The task is set for ScInCu2O4 (C2/m). At which biaxial strain in the (010) plane does its band gap come to 1.32 eV, within 0.01 eV? Calculations with r2SCAN in VASP are used to answer this. Runs are possible only at 0, +1, +2 and +3 %.

At 0 %, a first value of 1.52 eV is obtained. Too high a value was returned by the first run. That run had been made at an extreme setting. For this reason the remaining candidates all lie on one side, and +2 % is taken next. The result is 1.32 eV. The result is close enough to 1.32 eV, and the search is complete.